# The surface energy of films with (100) faces that contain tin and a search for a target value

The task: among 11 films with (100) faces that contain tin, find one whose surface energy is 0.47 J/m², within 0.05 J/m². We run MACE-MPA-0 in MACE for one crystal at a time. From earlier calculations, each candidate has a known mean nearest-neighbour distance. The table collects them.

\begin{tabular}{lrrr}
\hline
candidate & crystal structure & film & mean nearest-neighbour distance (Å) \\
\hline
Sc2Ni2Sn(100) & P4/mbm & 3.6 Å & 2.482 \\
NiCuAgSn(100) & Pmn2\_1 & 4.5 Å & 2.606 \\
TiSnO4(100) & I-4m2 & 3.8 Å & 1.920 \\
SnPbTeSe(100) & P4/nmm & 4.4 Å & 2.915 \\
Ag3Sn(100) & Pmmn & 4.9 Å & 2.985 \\
LaNi2SiSn(100) & I4mm & 4.3 Å & 2.419 \\
CuAuSn8(100) & C222 & 6.7 Å & 2.791 \\
GeSn(100) & C2/m & 10.8 Å & 2.712 \\
Ni3Sn(100) & Pmmn & 8.6 Å & 2.573 \\
Sn4PbSe5(100) & I4/mmm & 4.3 Å & 2.798 \\
SiGeSn2O8(100) & Cmm2 & 9.6 Å & 1.866 \\
\hline
\end{tabular}

Among films with (100) faces that contain tin, a larger mean nearest-neighbour distance mostly goes with a lower surface energy, according to earlier results. That helps us pick the next candidate.

We begin with Sn4PbSe5(100) and get 0.12 J/m².

We are below the target. So we look for a smaller mean nearest-neighbour distance. Sc2Ni2Sn(100), at 2.482 Å, gives 1.30 J/m².

A linear estimate through the last two points gives a mean nearest-neighbour distance of about 2.704 Å. Among the remaining crystals, GeSn(100) is nearest (2.712 Å). We get 0.45 J/m².

That is close enough to 0.47 J/m². This crystal is the one we wanted.